The question was at which biaxial strain in the (001) plane the volume per atom of Zr4GeSb7 (Pm) came to 23.80 Å³, within 0.05 Å³. This was answered by PET-MAD-S 1.6 calculations in UPET 0.3.1. Only the settings -1.6, -0.8, 0, +0.8 and +1.6 % were available for runs.

First run at 0 %: 23.57 Å³. Result too low. Because stretching a crystal usually gives it more volume, the search moved to +0.8 %, which returned 23.83 Å³. That met the target within the tolerance. The search was closed after two runs. For exactly 23.80 Å³, interpolation between the runs gave a setting of about +0.708 %.